Among 13 crystals of four elements, one with an effective electron mass of 0.34 mₑ (within 0.03 mₑ) is sought. Candidates are calculated one after the other with PBEsol in SIESTA 5.4.2. Geometries were taken from a previous relaxation with PBE. Values of minimum direct gap known from earlier calculations are listed below for each candidate:

\begin{tabular}{lr}
\hline
candidate & minimum direct gap (eV) \\
\hline
LaYSc2O6 (Pm) & 3.38 \\
Sr2HfSnO6 (I4/m) & 3.75 \\
CaYScO4 (I4mm) & 3.51 \\
Mg2ZnGeO4 (Amm2) & 1.99 \\
SrCaHf2O6 (Pmm2) & 3.93 \\
Zn2Ga2CdO6 (R3m) & 0.42 \\
YTlSeO (Pmm2) & 1.32 \\
ZrSnPb2O6 (Pmm2) & 1.94 \\
BaSrMg4Bi4 (P-3m1) & 0.40 \\
SrAl4PbTe8 (P422) & 1.70 \\
Sc2Zn2CdO6 (R3m) & 1.31 \\
SrCaHf2O6 (I-42m) & 4.08 \\
YAlGaN3 (Imm2) & 1.32 \\
\hline
\end{tabular}

For crystals of four elements, earlier results show that a larger minimum direct gap mostly goes with a larger effective electron mass. This was used to guide the choice.

The search begins with SrCaHf2O6 (I-42m). Its effective electron mass comes out as 0.80 mₑ. As the result is above the target, Mg2ZnGeO4 was chosen next for its smaller minimum direct gap (1.99 eV). This gives 0.77 mₑ. This is too high, so a crystal with a smaller minimum direct gap is taken next: BaSrMg4Bi4, with a minimum direct gap of 0.40 eV. It gives 0.03 mₑ. Taking the last two results as a straight line, the target corresponds to a minimum direct gap of roughly 1.07 eV. Sc2Zn2CdO6 (1.31 eV) is the nearest remaining candidate, and 0.35 mₑ is obtained for it. This is therefore the crystal that was being looked for, with the target of 0.34 mₑ met within tolerance.